For Cu3Sn (P6_3/mmc), the share of Cu replaced by Pt is to be found at which the lattice parameter a comes to 5.5904 Å, with a tolerance of 0.0004 Å. The runs are done with PET-OMat-S in UPET. Only the settings 0, 5.56, 8.33 and 16.67 % can be used for the runs.

First, 0 % is tried. This gives 5.5819 Å. Too low a value was returned by the first run, made at an extreme setting. This left settings on a single side, of which 8.33 % was taken next. It gave 5.5864 Å. About 15.7 % is obtained as a linear estimate from the last two runs. 16.67 % is the nearest setting available, and 5.5905 Å is found there. With this, the target of 5.5904 Å is met within the tolerance, and the search is ended.